## Search for the biaxial strain in the (001) plane that gives ZrSnPb2O6 (I4mm) the wanted mean nearest-neighbour distance

Here the question is at what biaxial strain in the (001) plane the mean nearest-neighbour distance of ZrSnPb2O6 (I4mm) comes to 2.1719 Å within 0.0006 Å, and it is answered by MACE-MPA-0 calculations run in MACE 0.3.16. Only the settings -0.5, 0, +0.5 and +1 % were accessible in the calculations.

A value of 2.1639 Å is obtained in the first run, at 0 %. So far the result is too low, and stretching a crystal usually moves its atoms apart. The search therefore moves to +1 %, where the value is 2.1718 Å. The result meets the target of 2.1719 Å within the tolerance, which ends the search.